Using rev-vdW-DF2 in CP2K 2026.2, we determine at which biaxial strain in the (0001) plane the mean nearest-neighbour distance of MgPb2SeS2 (P-3m1) comes to 2.8938 Å, within 0.0020 Å. The runs were limited to 0, +1, +2 and +3 %, and any answer has to be chosen from among these settings.

A first calculation at 0 % yields 2.8808 Å.

The value so far is too low. Since stretching a crystal usually moves its atoms apart, the next setting to try is +1 %, which gives 2.8926 Å. Since this lies within the tolerance, the search is finished.